**Determination of the share of Pt replaced by Co that gave FeNiPt2 (Pmm2) the wanted lattice parameter a**

Calculations with PET-OMat-S in UPET were run to find the share of Pt replaced by Co that brought the lattice parameter a of FeNiPt2 (Pmm2) to 2.564 Å within 0.010 Å. The calculations could be set up at 0, 25, 50, 75 and 100 % and at no other settings.

The starting point was 25 %. The result was 2.685 Å. Too high. A further run at 0 % was made to establish the direction and returned 2.727 Å. A straight line through the last two runs reached the target at about 97 %. The nearest available setting was 100 %, which gave 2.463 Å. A linear estimate from the last two results put the target at about 62 %. The run was made at 50 %, the closest setting, and gave 2.609 Å. By linear estimate from the two latest runs, the target lay near 65 %. The next run used 75 % and gave 2.565 Å. That value lay within the tolerance, and the search was closed.